# Among crystals of the Cu3Au type, a crystal with the wanted density of states near the Fermi level

We are looking among 10 crystals of the Cu3Au type for one with a density of states near the Fermi level of 0.38 states/eV per atom, to within 0.02 states/eV per atom. Each candidate is calculated separately with WC in GPAW. For each candidate, the mean nearest-neighbour distance is known from earlier calculations and is given in the following table.

```
candidate,mean nearest-neighbour distance (Å)
MnCu3,2.58
Cu3Pt,2.61
Ni3Pd,2.54
ZrZn3,2.83
MgAu3,2.90
GaAu3,2.89
MnAg3,2.85
Au3Sn,2.98
MnPt3,2.75
MnAu3,2.88
```

Earlier results for crystals of the Cu3Au type show that those with a larger mean nearest-neighbour distance mostly have a lower density of states near the Fermi level. We use this to guide the choice among the candidates. The first candidate is MnAg3. Its density of states near the Fermi level comes out as 0.62 states/eV per atom. Too high. The next candidate is Au3Sn, with a larger mean nearest-neighbour distance of 2.98 Å, and it gives 0.37 states/eV per atom. This is close enough to the target of 0.38 states/eV per atom, and the search ends with this crystal after two runs.